Using PBEsol in VASP 6.6.1, candidates from 14 films with (11-20) faces that contain sulfur are calculated one after the other until one has an ionisation energy within 0.070 eV of 4.938 eV.

Band gaps for each candidate, from earlier calculations:

| candidate | crystal structure | film | band gap (eV) |
|---|---|---|---|
| Be2CdHgS4(11-20) | P3m1 | 3.7 Å | 2.43 |
| KBiS2(11-20) | R-3m | 8.2 Å | 2.03 |
| MgZnS2(11-20) | R3m | 3.9 Å | 3.16 |
| NaInS2(11-20) | R-3m | 5.7 Å | 1.43 |
| Sn2SeS(11-20) | R-3m | 8.3 Å | 0.73 |
| Zn4Se3S(11-20) | R3m | 3.9 Å | 2.54 |
| MgCdS2(11-20) | P3m1 | 6.1 Å | 2.58 |
| Zn3Cd2SeS4(11-20) | R3m | 4.0 Å | 2.34 |
| Zn3Hg2S5(11-20) | R3m | 3.9 Å | 2.04 |
| Zn3Cd2Se2S3(11-20) | R3m | 6.0 Å | 2.10 |
| SrCa4S5(11-20) | R-3m | 4.0 Å | 2.88 |
| GeSnTeS(11-20) | R3m | 4.1 Å | 1.01 |
| Be3HgSe2S2(11-20) | R3m | 3.6 Å | 2.64 |
| LiInS2(11-20) | – | 8 Å, S at the surface | 2.48 |

Within films with (11-20) faces that contain sulfur, earlier results mostly pair a larger band gap with a higher ionisation energy. The selection follows this.

Zn3Cd2SeS4(11-20) is calculated first and gives 5.988 eV. Above target, so the next pick is GeSnTeS(11-20), whose band gap, 1.01 eV, is smaller. Result: 4.849 eV. With the value too low, NaInS2(11-20) comes next for its larger band gap of 1.43 eV, and it gives 4.919 eV. This is the crystal we were looking for, so the search stops here.